Tuning the pressure to reach a chosen density in Sc3Al2InN6 (P3m1)

Which pressure brings the density of Sc3Al2InN6 (P3m1) to 5.31 g/cm³? We accept anything within 0.01 g/cm³. To find out, we run PBEsol in the unnamed plane-wave code. The catch is that runs exist for 0, 2, 4, 6 and 8 GPa and for nothing in between.

The search begins at 0 GPa, which gives 5.13 g/cm³. The value came out too low. What we know is that pressure raises the density. So 2 GPa is the sensible next step. It gives 5.18 g/cm³. From a straight line through the last two runs, the target sits at roughly 7.2 GPa. Running at 8 GPa, the closest option, gives 5.31 g/cm³. That result falls inside the tolerance. The search ends here, with three runs in total.